Among 13 crystals of space group P-3m1, we looked for one with a maximum zone-centre phonon frequency without LO shift of 158.0 cm⁻¹, within 20.0 cm⁻¹. The maximum zone-centre phonon frequency without LO shift was calculated with PBE in GPAW, candidate by candidate. The table shows the volume per atom of the candidates, as found in earlier calculations.

| candidate | volume per atom (Å³) |
|---|---|
| CuAuSn2 | 21.44 |
| Cs2GaAgCl6 | 31.75 |
| CaCd2Sb2 | 29.33 |
| Cs2PdC2 | 30.28 |
| MgCd2O3 | 12.21 |
| Ca2HN | 16.52 |
| Al3NiCu2 | 12.88 |
| Mg2ZnO3 | 9.79 |
| CsInI2 | 51.63 |
| CeAg2As2 | 22.39 |
| KAuBr2 | 30.47 |
| CoNiTe4 | 23.06 |
| Si2Ge | 21.54 |

The choice followed earlier results for crystals of space group P-3m1. In these, the maximum zone-centre phonon frequency without LO shift was mostly lower where the volume per atom was larger. The search began with CsInI2, which gave 71.9 cm⁻¹. This was too low. We picked KAuBr2, with a smaller volume per atom of 30.47 Å³. The result was 131.7 cm⁻¹. From the last two results, a straight line pointed to a volume per atom near 21.16 Å³. We took CuAuSn2, whose volume per atom was 21.44 Å³. It gave 197.2 cm⁻¹. The linear estimate gave a volume per atom of about 26.84 Å³. CaCd2Sb2, at 29.33 Å³, was the nearest candidate left. Its result was 158.6 cm⁻¹. The crystal matched the target. We stopped here.